Task: find the pressure at which the minimum optical phonon frequency of BaIBr (half-Heusler) reaches 106.49 cm⁻¹, within 2.00 cm⁻¹. Calculations use PBEsol in GPAW. No settings other than 0, 2, 4 and 8 GPa can be run.

Starting at 0 GPa, the result is 79.29 cm⁻¹. Setting 2 GPa was chosen next. The first run, at the end of the available range, had given a value below the target, which leaves only settings on one side. The run with 2 GPa gives 94.22 cm⁻¹. A straight line through the last two runs reaches the target at about 3.6 GPa. The nearest available setting, 4 GPa, gives 105.85 cm⁻¹. This agrees with the target within tolerance, which ends the search.